Task: among 9 crystals of the CdI2 type, find one whose density is 3.6 g/cm³, within 0.4 g/cm³. Candidates are computed one after another. We use PBE in GPAW. The mean atomic mass is known for all candidates. The table gives it.

| candidate | mean atomic mass (u) |
|---|---|
| LiAg2 | 74.23 |
| Co2Rh | 73.59 |
| Cu2Ir | 106.44 |
| CaGe2 | 61.78 |
| Fe2Pt | 102.26 |
| NiRu2 | 86.94 |
| Ni2Pd | 74.60 |
| Ta2N | 125.30 |
| Sc2C | 33.97 |

We limit the rule to crystals of the CdI2 type. For these, earlier results show that a higher mean atomic mass mostly means a higher density. The next candidate is chosen accordingly.

Co2Rh is calculated first. Its density is 9.9 g/cm³. The value is too high. We choose Sc2C, whose mean atomic mass is lower, at 33.97 u. It returns 3.1 g/cm³. This is too low. So a crystal with a higher mean atomic mass comes next. That is CaGe2, with a mean atomic mass of 61.78 u. It gives 4.3 g/cm³. Conclusion: the search finds no crystal. The target is 3.6 g/cm³. By the results and the search rule, this requires a mean atomic mass between 33.97 u and 61.78 u. No untried candidate has a mean atomic mass in that range. Sc2C came closest, with 3.1 g/cm³.